Search among crystals of three elements for a target formation energy

We set out to find which of 14 crystals of three elements has a formation energy of -2.4660 eV/atom, within 0.1000 eV/atom, calculating the formation energy with r2SCAN in the unnamed code for one candidate at a time.

The following table lists the candidates together with their mean atomic mass, known in advance.

| candidate | structure | mean atomic mass (u) |
|---|---|---|
| LiYTa | P6_3/mmc | 92.3 |
| Sr3Si2As4 | C2/c | 68.7 |
| InCuAu2 | P3m1 | 143.1 |
| MgHg4Te5 | I-4m2 | 146.5 |
| NbGaO4 | I-4m2 | 37.8 |
| LaHfN2 | R-3m | 86.4 |
| K4PI | R-3m | 52.4 |
| AlCuRu2 | Pmm2 | 73.2 |
| LaAlO3 | cubic perovskite | 42.8 |
| GaRu3Ge2 | P6_3/mmc | 86.4 |
| Cr2NiO3 | P-3m1 | 35.1 |
| LaGeSn | I-4m2 | 110.1 |
| TiTl2F6 | P-3m1 | 63.4 |
| VRuN2 | P-6m2 | 45.0 |

Earlier results for crystals of three elements show that those with a higher mean atomic mass mostly also have a higher formation energy, and this was used to guide the choice of candidates. The first candidate was VRuN2, whose formation energy came out as -0.2198 eV/atom. With the value above the target, we moved to NbGaO4, whose mean atomic mass of 37.8 u is lower, and found -2.4887 eV/atom. The search therefore stopped with this crystal as the one being looked for.